Calculations with PET-OMAD-S in UPET 0.3.1 are used to determine the share of Rh replaced by Au at which MgRh (CsCl type) reaches a volume per atom of 14.6 Å³, allowing a deviation of 0.1 Å³. Calculations are available only at 0, 25, 50, 75 and 100 %, so the answer can be given only in terms of these settings.

Starting at 100 %, the first run returns 17.2 Å³. With the first run at one end of the range producing a value that was too high, only settings lying on one side were left to examine. Of these, 50 % came next, and the result was 15.6 Å³.

A straight line through the last two runs reaches the target at about 19 %. The nearest available setting is 25 %, which gives 15.1 Å³. Since the step moved towards the target but did not reach it, the next run goes further in the same direction, to 0 %, and returns 14.6 Å³. This lies within the tolerance of the target, and the search therefore ends here.